This search seeks the biaxial strain in the (10-10) plane at which the Poisson's ratio of Si (P6_3/mmc) equals 0.2573 within 0.0050, computed with PBEsol in Quantum ESPRESSO. The accessible settings are restricted to -3, -1.5, 0, +1.5 and +3 %.

We begin at +1.5 % and obtain 0.2113.

Since the result is too low and a single run fixes no direction, -1.5 % is tried next and gives 0.2599.

This satisfies the tolerance, and the search is complete after two runs.

By interpolation, the value 0.2573 itself corresponds to about -1.34 %.